The question here was which of the 13 crystals that contain arsenic reaches a volume per atom of 11.69 Å³ to within 0.30 Å³. I used PBE+U in VASP and calculated the candidates one after the other. I started from the known mean atomic mass of the candidates, listed below.

```
candidate    structure  mean atomic mass (u)
EuTmCo12As7        P-6                  73.9
Sr2FeAs2O8        C2/m                  39.1
SrV2As2O8          R-3                  35.9
Eu2Ag12As7         P-6                 101.1
VAsO5           P2_1/c                  29.4
KMnAs3O9         P-6c2                  33.1
VCd2AsO6        Cmc2_1                  44.7
FeSnAs2O8         C2/m                  37.7
Ba2MnAs2O8        C2/m                  46.7
Gd3In2As4         Pnnm                 111.2
Eu3CuPd8As6       C2/m                 101.1
LiFeAsO4          Pnma                  28.8
BaMn2As2O8         R-3                  40.4
```

Among crystals that contain arsenic, a higher mean atomic mass mostly goes with a larger volume per atom, according to earlier results. This helped me decide which candidate to try. The first candidate I calculated was BaMn2As2O8, and its volume per atom came out as 14.31 Å³. Since the result was above the target, I moved to a lower mean atomic mass and tried LiFeAsO4 (28.8 u), which gave 11.70 Å³. That meets the target of 11.69 Å³ within the tolerance, so this is the crystal I wanted, found after two runs.